**Tuning the density of ScNiSb (half-Heusler) by share of Ni replaced by Pd**

This search looks for the share of Ni replaced by Pd at which the density of ScNiSb (half-Heusler) hits 7.177 g/cm³ to within 0.020 g/cm³, using PET-OMAD-S as implemented in UPET 0.3.1. Calculations can be done at 0, 25, 50, 75 and 100 %, and at no other setting.

At 0 % the result is 6.809 g/cm³.

Because the first run already used an extreme setting and its value was too low, the search can only move in one direction. We tried 50 % next, which gives 7.047 g/cm³.

Drawing a straight line through the last two points puts the target near 77 %. So we go to 75 %, which gives 7.164 g/cm³.

That is within the tolerance, so the search ends here.